We seek the volume per atom for which the pressure of Li2S (antifluorite) equals −0.1 GPa within 0.2 GPa. The calculations are done with revPBE+D3(BJ) using VASP 6.6.1. The set of possible settings was limited to 13.874, 14.151, 14.429, 15.044 and 15.498 Å³.

We begin at 14.151 Å³. The result is −1.2 GPa. The value obtained so far is too low. Since a smaller volume means a higher pressure, the search moves to 13.874 Å³. This run gives −0.2 GPa. This is close enough to the target value of −0.1 GPa. The search therefore ends.